Finding a target volume per atom among crystals that contain sulfur

Among 9 crystals that contain sulfur, which one has a volume per atom of 23.0 Å³ (within 0.4 Å³)? We compute candidates singly with LDA in VASP. The mean atomic mass is known beforehand for every candidate, as the table shows.

```
candidate,structure,mean atomic mass (u)
MgS,CsCl type,28
Pt2SeS,P6/mmm,125
Hg3Se2S,P3m1,132
GaS,P6_3/mmc,51
Sb2S3,Pnma,68
ZnS,P6_3/mmc,49
PbS,P6_3/mmc,120
TlS,rock salt,118
BeS,rock salt,21
```

For crystals that contain sulfur, earlier results link a higher mean atomic mass mostly to a larger volume per atom. We pick candidates with this in mind. We start with MgS, which gives 16.6 Å³. The result falls short of the target. Next comes Sb2S3, whose mean atomic mass is higher at 68 u, and it yields 22.7 Å³. With this the target 23.0 Å³ is reached, and this crystal is our answer. The search uses two runs.